The question is which of 14 calcium-doped crystals has a change in volume per atom of 3.93 %, within 0.20 %. The change in volume per atom is calculated for one candidate at a time, with r2SCAN in VASP 6.6.1. For each candidate, earlier calculations provide the distance to the site's neighbours. The table collects these values.

```
candidate  crystal structure                      defect  mean distance to neighbours (Å)
YAlO3                    R32  Ca-doped, cell of 40 atoms                           2.3635
SrB6                   Pm-3m  Ca-doped, cell of 56 atoms                           3.0718
ScPtSb          half-Heusler  Ca-doped, cell of 48 atoms                           2.8866
SrZrPI                   R3m  Ca-doped, cell of 28 atoms                           2.8016
BaMg2               P6_3/mmc  Ca-doped, cell of 36 atoms                           3.8416
LiTaO3                   R3c  Ca-doped, cell of 40 atoms                           2.3888
YTaO4                   C2/c  Ca-doped, cell of 24 atoms                           2.4249
LaY2Sc3O9                 Cm  Ca-doped, cell of 30 atoms                           2.4565
NaCrSe2                 R-3m  Ca-doped, cell of 28 atoms                           2.9325
La2YAlO6                 R-3  Ca-doped, cell of 40 atoms                           2.2655
MgSe                wurtzite  Ca-doped, cell of 36 atoms                           2.7942
SrGa2                 P6/mmm  Ca-doped, cell of 24 atoms                           3.4202
LiNbO2              P6_3/mmc  Ca-doped, cell of 32 atoms                           2.2275
LaNbO4                  C2/c  Ca-doped, cell of 24 atoms                           2.4830
```

Earlier results for calcium-doped crystals show a pattern. Those with a larger distance to the site's neighbours mostly have a smaller change in volume per atom. This guides our choice among them.

1. Ca-doped YTaO4 is the first candidate. It gives a change in volume per atom of 0.80 %.
2. This result is too low. A crystal with a smaller distance to the site's neighbours is tried next. That is Ca-doped LiNbO2, with a distance to the site's neighbours of 2.2275 Å. It gives 3.95 %.

This crystal meets the target within the tolerance. No further candidates are needed.